# Search of crystals that contain phosphorus for a given band gap

Target: band gap of 1.40 eV, tolerance 0.07 eV, among 13 crystals that contain phosphorus. Band gap is computed per candidate, using RPBE in Elk 10.4.9. Structures were relaxed beforehand with PBEsol. Available beforehand: mean atomic mass for every candidate.

| candidate | structure | mean atomic mass (u) |
|---|---|---|
| Ga4Sb2AsP | P3m1 | 78.5 |
| In2AsP | P-4m2 | 83.9 |
| AuAsPI | Pmm2 | 107.4 |
| InP | wurtzite | 72.9 |
| In4Sb2AsP | P3m1 | 101.1 |
| Ga3InP4 | P-43m | 56.0 |
| Al3InP4 | P-43m | 40.0 |
| K2Be2AsP | P-6m2 | 33.7 |
| Ga3PN2 | P6_3mc | 44.7 |
| VHgPb3P4 | P-43m | 110.8 |
| Al4P3N | P-43m | 26.9 |
| Cd2PI | R3m | 95.7 |
| GaP | zinc blende | 50.3 |

For crystals that contain phosphorus, a higher mean atomic mass has mostly gone with a smaller band gap in earlier results. That trend steers the selection.

1. Starting with GaP, the band gap comes out as 1.68 eV.
2. Result too high. Next candidate Ga3InP4, mean atomic mass 56.0 u, higher than before. Result 1.36 eV.

That matches the target of 1.40 eV, so this crystal is the answer. Search closed after two runs.